**Locating a prescribed mean nearest-neighbour distance within crystals of space group Imm2 that contain sulfur**

The task is to find a crystal with a mean nearest-neighbour distance of 2.58 Å, within 0.01 Å, among 9 crystals of space group Imm2 that contain sulfur. Each candidate is calculated separately with r2SCAN+rVV10 in the unnamed code.

The mean atomic mass of every candidate is already known. The table lists it.

```
candidate,mean atomic mass (u)
Mg5TeSe3S,52
Nb3MoS8,53
Cu2GeTeS2,65
Cd4HgS5,81
Cd5TeSe3S,96
Zn5TeSe3S,72
ZnCd2S3,64
Hg5TeSe3S,140
NbMo3S8,53
```

For crystals of space group Imm2 that contain sulfur, previous results link the two properties. A higher mean atomic mass usually comes with a larger mean nearest-neighbour distance. This guides the choice. We begin with Zn5TeSe3S, which gives 2.44 Å. This is too low, so a crystal with a higher mean atomic mass comes next. It is Cd5TeSe3S, with a mean atomic mass of 96 u, and it gives 2.64 Å. A linear estimate gives a mean atomic mass of about 89 u for the target. Of the candidates left, Cd4HgS5 lies closest, at 81 u. It gives 2.53 Å. The search ends without a match. On the results so far and the rule that guided the search, the wanted crystal should have a mean atomic mass between 81 u and 96 u. None of the untried candidates lies in that range. The closest result was that of Cd4HgS5, at 2.53 Å.